**Search over strain along [1-100] under uniaxial stress for a target uniaxial stress of BaSrZrHfO6 (R-3m)**

At which strain along [1-100] under uniaxial stress does the uniaxial stress of BaSrZrHfO6 (R-3m) reach 2.647 GPa, within 0.500 GPa? PBEsol calculations in VASP 6.6.1 answer this. Runs can be done only at -2, -1, +1 and +2 %.

At -1 %, the first result is -2.451 GPa. So far the result is too low, and more stretching needs more tensile stress. The search therefore moves to +2 % and obtains 4.607 GPa.

A straight line through the last two results points to roughly +1.2 %. We take +1 %, the nearest setting available, and get 2.341 GPa. That meets the target 2.647 GPa within the tolerance. Search complete after three runs.